**Adjusting biaxial strain in the (0001) plane to reach a target band gap in KSrCO3F (P-6m2)**

Target for this search: a band gap of 4.494 eV for KSrCO3F (P-6m2), within 0.005 eV, set by choosing the biaxial strain in the (0001) plane. The runs are done with WC in PySCF. Relaxation of the structures had been done with PBEsol before this step. The available settings are -3, -2, -1 and 0 %, and runs at settings in between are not possible.

The search begins at 0 %, which gives 4.416 eV.

Too low at the extreme setting means the remaining settings are all on one side. The next run uses −2 % and returns 4.494 eV.

The search is complete after two runs, since the value meets the tolerance.